Calculations with PBEsol in VASP 6.6.1 are run on one candidate at a time to find which of 10 crystals of space group Cm that contain oxygen has a mean nearest-neighbour distance of 2.106 Å, within 0.010 Å. The candidates are listed below with their mean atomic mass, which is already known.

| candidate | mean atomic mass (u) |
|---|---|
| Zn2CdSn3O6 | 58 |
| HfSn3O8 | 55 |
| WMo2TeO12 | 43 |
| SiGeN2O | 29 |
| Si4GeSn2PbO16 | 37 |
| Hf2SnPb3O9 | 83 |
| HfW2SnN4O4 | 65 |
| AlGa2InO6 | 38 |
| MgZn5O6 | 37 |
| NaLiAlCoO4 | 22 |

Among crystals of space group Cm that contain oxygen, a higher mean atomic mass has mostly gone with a larger mean nearest-neighbour distance in earlier results. The choice follows this.

1. The search starts with MgZn5O6, which gives 1.970 Å.
2. Too low, so the search moves to a higher mean atomic mass and takes Zn2CdSn3O6, with 58 u. The result is 2.094 Å.
3. The result falls short, so a higher mean atomic mass is tried: HfW2SnN4O4, at 65 u, gives 1.927 Å.
4. The result for HfW2SnN4O4 moved away from the target, against the rule of thumb, so the mean atomic mass is not all that counts. The search continues. As the value is below the target, Hf2SnPb3O9 is chosen next for its higher mean atomic mass of 83 u. It yields 2.110 Å.

That matches the target of 2.106 Å within the tolerance, so this is the crystal looked for, found after four runs.